Among 12 crystals that contain bismuth, the question is which has a minimum optical phonon frequency of 17.53 cm⁻¹, within 2.00 cm⁻¹. To answer it, candidates are calculated in turn with PET-OMat-S in UPET. The following table collects the bulk modulus of the candidates from earlier calculations.

```
candidate   structure  bulk modulus (GPa)
Ru4BiP           P4mm              147.06
Na5Sr2Bi3      I4/mmm               17.46
Sc2InBi3        P-6m2               43.01
HfPdBi           I4mm               86.41
Ga3InBBi5         R3m               36.74
InCu2BiSb2        R3m               54.22
Sc3BBi          Pm-3m               77.53
SmInRh2Bi        I4mm               65.88
TiNiBi2S6          R3               55.81
ThBi2          P4/nmm               62.26
NiCuSnBi         Pmm2               80.33
In2Au2Bi         P3m1               47.09
```

Earlier data on crystals that contain bismuth show a tendency that helps here. Those with a higher bulk modulus mostly also have a higher minimum optical phonon frequency, and the next candidate is chosen accordingly.

1. First calculated is InCu2BiSb2, and the result is 34.42 cm⁻¹.
2. Because this is too high, we try Ga3InBBi5, which has a lower bulk modulus (36.74 GPa), and obtain 19.43 cm⁻¹.

With this result the search is complete, and this is the crystal that was looked for.